The task is to find, among 15 crystals that contain iodine, a crystal with a band gap of 2.980 eV. The tolerance is 0.200 eV. The calculations use PBEsol in VASP, one candidate at a time. The table below gives the mean nearest-neighbour distance for each candidate. These values come from earlier calculations.

\begin{tabular}{lrr}
\hline
candidate & structure & mean nearest-neighbour distance (Å) \\
\hline
Li4I3Br & Pm-3m & 2.9003 \\
Li6IBrCl4 & Cmmm & 2.5007 \\
K2HI & P4/mmm & 3.3294 \\
Au2IN3 & R-3m & 2.1291 \\
LuCuPI & P3m1 & 2.4117 \\
Rb2SI3Br3 & R3m & 2.8523 \\
RbLiI2 & P4/mmm & 3.4083 \\
Tl3IBr2 & P-6m2 & 3.3089 \\
Cs2TeI3Cl3 & R3m & 2.9569 \\
RbPbI2Br & Pmmm & 3.2606 \\
Cs2LiInI6 & P4/mmm & 3.0967 \\
Ni2PI & R-3m & 2.3977 \\
Fe2PI & R-3m & 2.3689 \\
K4I3F & Pm-3m & 3.4009 \\
Li3Ag3I5Br & P3m1 & 2.9396 \\
\hline
\end{tabular}

Earlier results for crystals that contain iodine help here. In them, mean nearest-neighbour distance and band gap mostly increase together. The choice of candidate follows from this. We start with Li3Ag3I5Br. The calculation gives 1.378 eV. The result is too low. The search moves to a larger mean nearest-neighbour distance. The next candidate is K2HI, at 3.3294 Å. It yields 2.866 eV. The result lies within the tolerance. So this is the crystal sought.